Using VASP 6.6.1 with HSE06, the band gap is calculated for candidates from 13 crystals of three elements, one at a time, until one reaches 6.4 eV within 0.2 eV. Each structure had already been relaxed with PBEsol, and these calculations were performed on the resulting geometries. The search is guided by the mean atomic mass, which is already known for all candidates:

```
candidate  structure  mean atomic mass (u)
Ga2InP3        I-4m2                  57.9
TaTeS          F-43m                 113.5
Sn4PbSe5      I4/mmm                 107.7
Ca3SbN         Pm-3m                  51.2
Hf2GeN4       P2_1/m                  69.4
MgPb7S8         P2/m                 108.2
RbFeF4        P4/mmm                  36.2
CdPbTe2        P-4m2                 143.7
GaFe3O6           R3                  33.3
CdSn4Te5          I4                 122.5
CdGeP2         I-42d                  61.7
ScAlO3           R-3                  24.0
Cs2WCl6        Fm-3m                  73.6
```

In earlier work on crystals of three elements, those with a higher mean atomic mass were mostly found to have a smaller band gap. Candidates are picked with this in mind. The search starts with GaFe3O6, which gives 3.3 eV. With the value below the target, a candidate with a lower mean atomic mass is needed, and ScAlO3 (24.0 u) gives 6.5 eV. This meets the target of 6.4 eV to within tolerance, and the search among the crystals ends.